## Tuning BaTiS4 (C2/c) to a set mean nearest-neighbour distance through the thickness of a film with (001) faces

Search for BaTiS4 (C2/c): at what thickness of a film with (001) faces is the mean nearest-neighbour distance equal to 2.3083 Å, within 0.0006 Å? Each run is an r2SCAN calculation in the unnamed plane-wave code. Runs are available only at 5.6, 8.3, 11.1 and 13.9 Å.

At 13.9 Å, the first run gives 2.3204 Å. First run: extreme setting, value too high. Remaining settings lie on one side. Run at 8.3 Å gives 2.3182 Å. That step was too small. The next run goes further, to 5.6 Å. It gives 2.3087 Å. That is close enough to 2.3083 Å. Search done after three runs.